TiMoCN (R3m): finding the pressure that gives a chosen volume per atom

The aim here is to find the pressure that gives TiMoCN (R3m) a volume per atom of 9.71 Å³, within 0.02 Å³. I ran the calculations with PET-MAD-S 1.6 in UPET. Runs can be done at 0, 3, 6 and 9 GPa and at no other setting.

The search began at 0 GPa, with a result of 10.02 Å³. At this point the result was too high. It is known that pressure lowers the volume per atom, and that told me which side to search on. The next setting was 6 GPa, with a result of 9.81 Å³. A straight line through the last two runs reaches the target at about 8.9 GPa. The nearest setting available is 9 GPa, and it gave 9.71 Å³. Since this lies within the tolerance, no further runs were needed. The search took three runs in total.